Out of 9 films that contain niobium, we want the one with a work function of 3.58 eV within 0.05 eV. The work function comes from PBEsol calculations in VASP 6.6.1, done candidate by candidate. Before starting, it helps to have the mean nearest-neighbour distance of each candidate at hand. These values come from earlier calculations:

| candidate | crystal structure | film | mean nearest-neighbour distance (Å) |
|---|---|---|---|
| Nb2AsP(100) | Imm2 | 6.7 Å | 2.4682 |
| Nb4N3(100) | I4/mmm | 4.4 Å | 2.1322 |
| TaNbVC3(010) | Imm2 | 4.4 Å | 2.0863 |
| NaNbSe2(11-20) | P6_3/mmc | 5.3 Å | 2.6089 |
| TaNbSb2(010) | Imm2 | 5.6 Å | 2.7923 |
| HfNbCN(11-20) | P3m1 | 6.2 Å | 2.0933 |
| NbAl2Ru3(010) | Cmmm | 19.1 Å | 2.5989 |
| TaNbAsP(010) | Imm2 | 6.8 Å | 2.4968 |
| Nb3CN2(001) | Immm | 9.4 Å | 2.1244 |

A useful guide for films that contain niobium: in earlier results, a larger mean nearest-neighbour distance mostly came with a larger work function. We choose candidates with this in mind.

Our first calculation is for NbAl2Ru3(010): 4.74 eV. That is too high, so next we take a crystal with a smaller mean nearest-neighbour distance: HfNbCN(11-20), whose mean nearest-neighbour distance is 2.0933 Å. It gives 3.85 eV. Too high. The next candidate is TaNbVC3(010), with a smaller mean nearest-neighbour distance of 2.0863 Å, and it gives 3.58 eV. The result lies within the tolerance, so this crystal is the one we wanted.